The pressure is sought at which the maximum zone-centre phonon frequency without LO shift of SrF2 (fluorite) comes to 304.55 cm⁻¹, to within 2.00 cm⁻¹. Runs use PBE+D4 with VASP 6.6.1. The entries for this crystal cover 0, 2, 4, 6 and 8 GPa and no other settings.

The search begins at 6 GPa with a result of 314.75 cm⁻¹. The value lies above the target, and a probe at 2 GPa follows to find the direction. It returns 290.80 cm⁻¹. Drawing a straight line through the last two runs puts the target near 4.3 GPa. The closest available setting is 4 GPa, which gives 303.31 cm⁻¹. The result lies within the tolerance, and the search stops here.